### Strain along [010] under uniaxial stress as a control on the volume per atom of Li6NbAsO8 (P2)

The aim here is to find the strain along [010] under uniaxial stress at which Li6NbAsO8 (P2) attains a volume per atom of 8.69 Å³, to within 0.01 Å³. The volume per atom is computed with PET-MAD-S 1.6+D3(BJ) in UPET. It should be kept in mind that the calculations were restricted to 0, +1, +2 and +3 %.

The first run, at 0 %, gives 8.65 Å³.

The current value is too low, and the physics offers a clear guide here: stretching a crystal usually gives it more volume. Following this, the search turns to +1 %, where the value is 8.69 Å³.

This meets the target of 8.69 Å³ within the tolerance, which concludes the search after two runs.